# Searching crystals of space group F-43m that contain molybdenum for a chosen Fermi velocity

The goal here is to find, among 11 crystals of space group F-43m that contain molybdenum, a crystal with a Fermi velocity of 3.467 ×10⁵ m/s, within 0.060 ×10⁵ m/s. Each candidate is calculated separately with PBE in VASP. From earlier calculations, the candidates have the following values of volume per atom.

| candidate | volume per atom (Å³) |
|---|---|
| TiCoNiMo | 13.009 |
| NbNiWMo | 15.320 |
| CoNi2Mo | 11.998 |
| AlCuWMo | 14.893 |
| TiCoPtMo | 14.210 |
| TaAlWMo | 16.253 |
| TiAlWMo | 15.745 |
| AlCoMo2 | 14.134 |
| TiAlCoMo | 14.500 |
| TaNiWMo | 15.341 |
| AlNiWMo | 14.438 |

For crystals of space group F-43m that contain molybdenum, a larger volume per atom has mostly gone together with a higher Fermi velocity in earlier results, and this helps us decide which candidate to try.

The first candidate is TiAlCoMo, with a Fermi velocity of 2.428 ×10⁵ m/s.

Too low. The next choice is TaAlWMo, with a larger volume per atom of 16.253 Å³, and it yields 3.439 ×10⁵ m/s.

With a result this close to 3.467 ×10⁵ m/s, this crystal is the answer, found after two runs.